We want the pressure at which CaTi2PbO6 (P4/mmm) has a density of 6.03 g/cm³, to within 0.01 g/cm³. The runs use PBE in VASP. The available settings are 0, 2, 4 and 8 GPa. There are no runs at any other setting.

First run, at 8 GPa: 6.28 g/cm³. The value so far is too high. Since pressure raises the density, the next setting to try is 2 GPa, on the side that this points to. It gives 6.10 g/cm³. A linear estimate from the last two runs gives about -0.3 GPa. The closest available setting is 0 GPa, and it gives 6.03 g/cm³. Inside the tolerance. The search finishes after three runs.

The table lists every run described above, in the order in which they were made.

<table>
<tr><th>pressure (GPa)</th><th>density (g/cm³)</th></tr>
<tr><td>8</td><td>6.28</td></tr>
<tr><td>2</td><td>6.10</td></tr>
<tr><td>0</td><td>6.03</td></tr>
</table>